Here 9 crystals of space group P4mm that contain platinum are searched for a net spin moment per atom of 0.515 μB, within 0.060 μB, with one candidate at a time calculated by LDA in SIESTA 5.4.2. The crystal structures had been relaxed with PBEsol before these calculations. The density of states near the Fermi level of each candidate is known from earlier calculations and is listed below.

```
candidate    DOS within 0.2 eV of the Fermi level (states/eV per atom)
MnFe2Pd5Pt2                                                      1.053
Fe3NiPtIr                                                        1.248
CoNiPtRu3                                                        1.399
Fe2Co3Pt3                                                        0.891
Ni3PdPt4                                                         1.722
CoNi3Pt4                                                         1.470
FeNi3Pt4                                                         1.281
MnNi3Pt4                                                         1.532
Fe5Co3NiPt                                                       0.933
```

Among crystals of space group P4mm that contain platinum, a higher density of states near the Fermi level has mostly gone with a smaller net spin moment per atom in earlier results, and this guides the search.

To begin with, Fe5Co3NiPt is calculated and yields 1.925 μB.

Too high a result calls for a higher density of states near the Fermi level, and MnNi3Pt4, with 1.532 states/eV per atom, gives 0.666 μB.

Since the result is too high, the next candidate has a higher density of states near the Fermi level. This is Ni3PdPt4, at 1.722 states/eV per atom, and it gives 0.320 μB.

The search ends here without a suitable crystal. Its guiding rule, applied to the results obtained so far, points to a density of states near the Fermi level between 1.532 states/eV per atom and 1.722 states/eV per atom, yet no remaining candidate lies in this interval. Closest was MnNi3Pt4, with 0.666 μB.